The aim here is to find the thickness of a film with (10-10) faces that gives WMo2 (CdI2 type) a density of states near the Fermi level of 0.571 states/eV per atom within 0.020 states/eV per atom. All calculations were done with r2SCAN in the unnamed code. The structures used here are those obtained from an earlier relaxation with LDA. Only 3.8, 7.6, 11.5 and 15.3 Å can be used as settings.

A first run at 7.6 Å results in 0.767 states/eV per atom. The value is too high. Since one run alone does not indicate the direction, I tried 11.5 Å next and obtained 0.625 states/eV per atom. The change was in the right direction but too small. Going further, to 15.3 Å, gives 0.570 states/eV per atom. This falls within the tolerance, which ends the search after three runs.